Calculations with PBEsol, run in Quantum ESPRESSO, were used to find the pressure that brings the lattice parameter a of ScZn2Se3F (P-6m2) to 3.68 Å, allowing a deviation of 0.01 Å. Calculations for this entry are available only at 0, 2, 4 and 8 GPa.

The first run, at 0 GPa, gives 3.73 Å.

The value so far is too high, and since pressure usually shortens the lattice parameters, the next setting to try is 2 GPa, which gives 3.71 Å.

Taking a straight line through the previous two runs, the target falls at about 5.0 GPa, and the closest setting that can be used, 4 GPa, produces 3.68 Å.

This meets the target of 3.68 Å within the tolerance, and the search is complete.